The task is to find the biaxial strain in the (0001) plane at which Al2AsP (P3m1) has a volume per atom of 22.87 Å³, to within 0.05 Å³. The answer is sought through PBE calculations in VASP. Runs can be performed only at 0, +1, +2 and +3 %.

Starting at 0 %, one obtains 22.15 Å³.
The value so far is too low. Since stretching a crystal usually gives it more volume, the next setting is +2 %, which gives 22.84 Å³.
The result meets the target within the tolerance, and the search stops here, after two runs.